At which strain along [100] under uniaxial stress does the volume per atom of Al2Cu (I4/mmm) come to 14.088 Å³, within 0.010 Å³? We run PET-MAD-S 1.6 calculations in UPET to find out. At present the workflow accepts just the settings -2, -1, 0, +1 and +2 %.

We start at 0 % and get 14.144 Å³. The current value is too high, and stretching a crystal usually gives it more volume. The next run therefore uses −1 % and returns 14.089 Å³. The value is close enough to 14.088 Å³, so no further runs follow.